**On the choice of biaxial strain in the (001) plane that gives KLaRu2O6 (Amm2) a desired density**

The question here is at which biaxial strain in the (001) plane the density of KLaRu2O6 (Amm2) reaches 6.098 g/cm³, within 0.010 g/cm³, and calculations with rev-vdW-DF2 in CP2K are used to answer it. The search is confined to the settings 0, +1.5, +3 and +4.5 %, since these are the only ones at which a run can be made.

We begin at 0 %, where the calculation gives 6.387 g/cm³. It is known that stretching a crystal usually lowers its density. With the current value too high, this fixes the side on which the search must continue, and the run with +3 % returned 6.197 g/cm³.

On a linear estimate based on the last two runs the target lies at roughly +4.6 %. Of the settings available, +4.5 % comes closest, and there the result is 6.104 g/cm³. With this value inside the tolerance, the search comes to an end.